The search covers 11 crystals that contain oxygen, looking for a volume per atom of 15.9 Å³ within 0.4 Å³, and each candidate is calculated individually with SevenNet-l3i5 in SevenNet.

For all candidates the mean atomic mass is known in advance, as shown in the following table.

<table>
<tr><th>candidate</th><th>mean atomic mass (u)</th></tr>
<tr><td>Ba2TaBiO6 (C2/m)</td><td>76.1</td></tr>
<tr><td>HfTi2VO8 (Pmmm)</td><td>37.8</td></tr>
<tr><td>Ba2CaZr2HfO9 (Amm2)</td><td>54.6</td></tr>
<tr><td>NaNiO2 (R-3m)</td><td>28.4</td></tr>
<tr><td>HfSnO4 (R-3m)</td><td>60.2</td></tr>
<tr><td>BaHgSeO (Pm)</td><td>108.2</td></tr>
<tr><td>MgSnB2O6 (R-3)</td><td>26.1</td></tr>
<tr><td>La2PdO4 (Cmce)</td><td>64.0</td></tr>
<tr><td>SiGeO4 (R-3m)</td><td>27.5</td></tr>
<tr><td>PbTiO3 (P4mm)</td><td>60.6</td></tr>
<tr><td>ScInSi2O7 (C2)</td><td>29.8</td></tr>
</table>

Earlier results for crystals that contain oxygen show that those with a higher mean atomic mass mostly have a larger volume per atom, which helps guide the choice of the next candidate.

The first candidate is HfTi2VO8, and its volume per atom comes out at 11.1 Å³.

The result is too low, so a crystal whose mean atomic mass is higher comes next. That is La2PdO4 (64.0 u), which gives 15.3 Å³.

As the result lies below the target, the search continues with Ba2TaBiO6, where the mean atomic mass is higher at 76.1 u, and obtains 16.2 Å³.

This is the crystal we were looking for, so the search stops here.